This memo describes a search among 12 films with (010) faces for one with a net spin moment per atom of 0.82 μB, within 0.09 μB. Candidates are calculated one by one with PBE in Quantum ESPRESSO. For each candidate, the density of states near the Fermi level is already known from previous calculations and is listed below.

\begin{tabular}{lrrr}
\hline
candidate & crystal structure & film & DOS within 0.2 eV of the Fermi level (states/eV per atom) \\
\hline
Ti2Fe3Co5(010) & – & 10 Å, Ti at the surface & 0.981 \\
Fe2CoNi(010) & Cm & 7.5 Å & 0.977 \\
Co4Pd(010) & Immm & 7.1 Å & 1.223 \\
Zr2Ti2VN5(010) & Immm & 4.4 Å & 0.584 \\
Ti2CrN3(010) & Immm & 8.4 Å & 0.359 \\
Zr2VCoH6(010) & Amm2 & 3.6 Å & 0.482 \\
CrFeTe2(010) & Imm2 & 5.7 Å & 0.680 \\
Fe4Ni(010) & Fmmm & 4.0 Å & 1.157 \\
Ti4GaCdSi2(010) & – & 10 Å, Cd at the surface & 0.886 \\
VBiN2F2(010) & Cmmm & 3.8 Å & 0.660 \\
TaVO4(010) & Cmmm & 10.1 Å & 0.544 \\
Fe5Ni(010) & Cmmm & 18.1 Å & 0.928 \\
\hline
\end{tabular}

Within films with (010) faces, earlier results show a larger net spin moment per atom for most of those with a higher density of states near the Fermi level. This serves as a guide in choosing among the candidates. Starting with Fe4Ni(010), the calculation yields a net spin moment per atom of 2.34 μB. To lower the result, the next crystal has a lower density of states near the Fermi level: Zr2Ti2VN5(010), at 0.584 states/eV per atom. Its calculation gives 0.14 μB. A linear estimate from the last two results places the target near a density of states near the Fermi level of 0.761 states/eV per atom. The closest remaining candidate is CrFeTe2(010), at 0.680 states/eV per atom. Its result is 1.75 μB. Using a linear estimate from the last two results, the target corresponds to a density of states near the Fermi level of about 0.625 states/eV per atom. VBiN2F2(010) is closest with 0.660 states/eV per atom, and its calculation yields 0.17 μB. Outcome: the target of 0.82 μB was not reached. Taken together with the guiding rule, the results so far place the wanted density of states near the Fermi level between 0.660 states/eV per atom and 0.680 states/eV per atom. No candidate not yet tried has a value in that interval, and the search has accordingly been stopped. The closest value obtained was 0.17 μB, for VBiN2F2(010).